This page tracks a search for the share of Ni replaced by Fe that brings the density of states near the Fermi level of Ni2B (I4/mcm) to 0.739 states/eV per atom within 0.002 states/eV per atom, with each run done in the unnamed code at the PBE level. The settings open to us are 0, 37.5, 62.5, 87.5 and 100 %, and no runs are possible in between.

The first run, at 100 %, gives 0.784 states/eV per atom.

The first run used the setting at the very end of the range, and its result came out too high. That leaves only the settings on one side of it, so the next run used 87.5 %, which gave 0.750 states/eV per atom.

The change was in the right direction but not large enough, so the next run at 62.5 % goes further and gives 0.746 states/eV per atom.

The value changed the right way but fell short, so we push on to 37.5 %, which yields 0.740 states/eV per atom.

That is close enough to the target of 0.739 states/eV per atom, and no further runs are needed.